Target: a mean nearest-neighbour distance of 2.3996 Å, within 0.0200 Å, among 15 crystals that contain nickel. Candidates were calculated one by one with PBE in VASP.

For all candidates the mean atomic mass is already available:

```
candidate	mean atomic mass (u)
Ta6ZnNi (Pm-3)	151
NiRh2S4 (spinel)	56
MnFeCo3Ni3 (P-4m2)	58
Fe2CoNi4Pd (C2/m)	64
InNiCu (P6_3/mmc)	79
FeNiRu2Si8 (R3m)	45
Ni8Si7Ge (Pm)	46
NiPd5Te6 (P-3m1)	113
FeCo2Ni (P4/mmm)	58
NiCu3Ag2Sn2 (Pm)	88
Mn2Ni3Au3 (P-4m2)	110
Hf4Ni3P8 (P-4m2)	76
Ni2Ir3Si10 (I4/mmm)	65
Co3Ni2Si10 (C2/m)	38
Fe4NiPd3B8 (Cm)	43
```

Among earlier results for crystals that contain nickel, those with a higher mean atomic mass mostly have a larger mean nearest-neighbour distance, which guides the choice here.

For Hf4Ni3P8, the first candidate, the mean nearest-neighbour distance is 2.4490 Å. That is too high, so next is a crystal with a lower mean atomic mass: Ni2Ir3Si10, at 65 u. It gives 2.4069 Å. So this is the one, and the search is complete after two runs.